Which of 13 crystals that contain aluminium has a density of 3.7 g/cm³, within 0.1 g/cm³? We answer this one candidate at a time. Each calculation uses SevenNet-0 in SevenNet.

Below, each candidate appears with its known mean atomic mass.

```
candidate	structure	mean atomic mass (u)
Y3Al2N5	Immm	39.07
AlIn3O6	Cm	46.74
Al3InSb2P2	R3m	62.65
AlCo3	P-3m1	50.95
Al8NiCu3	C2	38.77
Al4Co3Ni	Im-3m	42.93
AlCuPtRh	F-43m	97.13
HfZn3Al2Ga	C2/m	71.19
Al5GaN6	P3m1	24.06
Y2ScAlN4	R-3m	38.22
BaZrAl2O6	Imm2	37.85
Mg3Sc2Al3InO12	Cm	26.22
Al9Ir2	P2_1/c	57.03
```

The choice rests on earlier results for crystals that contain aluminium. There, a higher mean atomic mass mostly comes with a higher density. The first calculation is for AlCuPtRh. It yields 11.5 g/cm³. Too high. The next candidate needs a lower mean atomic mass. We take Al5GaN6, at 24.06 u. The result is 3.7 g/cm³. That is the crystal we wanted. The search took two runs.